The band gap we want: a search through crystals that contain scandium

Among 11 crystals that contain scandium, I look for one with a band gap of 0.842 eV, within 0.200 eV, calculating one candidate at a time with PBE in GPAW 26.7.0.

The volume per atom of each candidate is known from earlier calculations and appears in the table below.

| candidate | volume per atom (Å³) |
|---|---|
| ScP (rock salt) | 18.723 |
| LaScO3 (P-3m1) | 13.986 |
| ScAsO4 (I4_1/amd) | 11.986 |
| ScAlGaInN4 (P2/m) | 10.654 |
| Sc2SeC (R-3m) | 16.337 |
| YScO3 (cubic perovskite) | 12.883 |
| YScAlInO6 (R3) | 12.038 |
| Ca2ScNbO6 (I4/m) | 12.566 |
| LaScTa2O8 (I-4) | 12.764 |
| Na3Sc3Ag6As4P2 (P321) | 19.590 |
| ScCoTe (half-Heusler) | 18.450 |

For crystals that contain scandium, earlier results show the band gap mostly falling as the volume per atom rises. I use this to pick the next candidate.

For YScAlInO6, the first candidate, the band gap comes out at 3.752 eV. Too high, so I move to a larger volume per atom. ScCoTe has 18.450 Å³ and comes out at 0.889 eV. It falls within the tolerance, so this crystal is the one, found after two runs.